Finding a crystal with a given band gap among crystals of space group C2/m that contain sulfur

The question is which of 10 crystals of space group C2/m that contain sulfur has a band gap of 0.172 eV. A tolerance of 0.040 eV is allowed. Each candidate is calculated one at a time with PBE+D3(BJ) in GPAW. From earlier calculations we have the following volumes per atom.

| candidate | volume per atom (Å³) |
|---|---|
| ScNbSe2S2 | 22.01 |
| Hg3Bi2S2Cl8 | 26.74 |
| Mo2Se3S | 19.11 |
| As2Te2S | 24.65 |
| TaWSe2S2 | 19.19 |
| Sn2SeS3 | 23.20 |
| TiSn2S6 | 21.25 |
| NbWSeS3 | 18.64 |
| HfSn4S10 | 22.39 |
| ZrHf4S10 | 21.66 |

For crystals of space group C2/m that contain sulfur, volumes per atom and band gaps mostly rise together in earlier results. So a larger volume per atom points to a larger band gap. The choice follows this rule.

First candidate: ZrHf4S10, with a band gap of 0.787 eV. This is too high. So a crystal with a smaller volume per atom comes next. That is TaWSe2S2, with a volume per atom of 19.19 Å³. It gives 0.000 eV. The result lies below the target. So we move to a larger volume per atom. TiSn2S6, with 21.25 Å³, gives 0.157 eV. This matches the target of 0.172 eV. The crystal sought is found after three runs.